### Matching a target net spin moment per atom within a set of crystals that contain vanadium

In this exercise, we search 9 crystals that contain vanadium for one with a net spin moment per atom of 0.12 μB, to within 0.02 μB. Each candidate is calculated separately with rSCAN in VASP 6.6.1. For the geometry, we used structures that had already been relaxed with PBEsol.

For each candidate, the density of states near the Fermi level is known from earlier calculations, as shown in the table.

| candidate | DOS within 0.2 eV of the Fermi level (states/eV per atom) |
|---|---|
| VPtSi (P6_3/mmc) | 0.59 |
| ZrNbVN3 (Imm2) | 0.40 |
| La2VZnO6 (P4/mmm) | 0.28 |
| VSiSnC (P3m1) | 0.34 |
| Zr2VRu3Si3 (Amm2) | 0.49 |
| VGa3 (Pm-3n) | 0.55 |
| Zr2HfVN4 (Pmm2) | 0.34 |
| VPt2Te2Se4 (C2/m) | 0.32 |
| VCo2Sn (Heusler) | 0.81 |

Earlier results for crystals that contain vanadium show that those with a higher density of states near the Fermi level mostly have a larger net spin moment per atom. We use this to guide the choice.

First we calculate VSiSnC and obtain 0.85 μB. That is too high, so the next candidate should have a lower density of states near the Fermi level: La2VZnO6, with 0.28 states/eV per atom. It gives 0.11 μB. That meets the target of 0.12 μB within the tolerance, so this is the crystal we wanted.